Search among crystals of two elements for a target mean nearest-neighbour distance

This section describes a search among 9 crystals of two elements for a mean nearest-neighbour distance of 2.84 Å, with a tolerance of 0.02 Å. Calculations are performed with MACE-MPA-0 in MACE, one candidate at a time. The mean atomic mass of each candidate is already known and is listed in the following table.

| candidate | mean atomic mass (u) |
|---|---|
| TiNi3 (Cu3Au type) | 56.0 |
| Zr2Ag (I4/mmm) | 96.8 |
| Al3Ag (R-3m) | 47.2 |
| TaNb3 (Fm-3m) | 114.9 |
| VS2 (Pa-3) | 38.4 |
| Ti2O (CdI2 type) | 37.2 |
| Fe2Ni (cubic Laves) | 56.8 |
| Al2Pb (CdI2 type) | 87.1 |
| Al3Au (I4/mmm) | 69.5 |

In earlier results for crystals of two elements, the mean nearest-neighbour distance is mostly larger when the mean atomic mass is higher. The selection of candidates is based on this.

1. As the first candidate, TiNi3 is calculated, and its mean nearest-neighbour distance comes out as 2.55 Å.
2. The last result falls short of the target. A candidate with a higher mean atomic mass is therefore calculated: Al2Pb (87.1 u), which yields 2.93 Å.
3. The last result exceeds the target. A candidate with a lower mean atomic mass is therefore calculated: Al3Au (69.5 u), which yields 2.85 Å.

The search is complete after three runs: Al3Au gives 2.85 Å, which meets the target of 2.84 Å.